In this part I wanted to find out at which biaxial strain in the (0001) plane the in-plane stress of ZnCdHgS3 (P3m1) reaches 1.893 GPa, within 0.200 GPa. To answer this I ran calculations with PBE in SIESTA 5.4.2. The settings available to me were -2, -1, +1 and +2 %, and no others.

I began with a run at +1 %, which gave 0.882 GPa. The value so far was too low. Since more stretching needs more tensile stress, I moved to +2 %, which gave 1.778 GPa. The result is within the tolerance, which ended the search after two runs.